How the strain along [0001] under uniaxial stress controls the volume per atom of YCuO2 (P6_3/mmc)

We want the strain along [0001] under uniaxial stress at which YCuO2 (P6_3/mmc) has a volume per atom of 15.576 Å³, give or take 0.007 Å³. To find it we run PET-OMat-S calculations with UPET. Now, runs can be done at -1.6, -0.8, 0, +0.8 and +1.6 %, but not at any other setting.

First we try 0 %. That gives 15.553 Å³. The value so far is too low, and since stretching a crystal usually gives it more volume, the next setting to try is +0.8 %, which gives 15.590 Å³. No available setting reaches the target. Between 0 % and +0.8 %, which are neighbours, the results straddle 15.576 Å³ without either landing within the tolerance. The closer result belongs to +0.8 %, at 15.590 Å³, and if we draw a straight line between the two points, the target falls at about +0.50 %.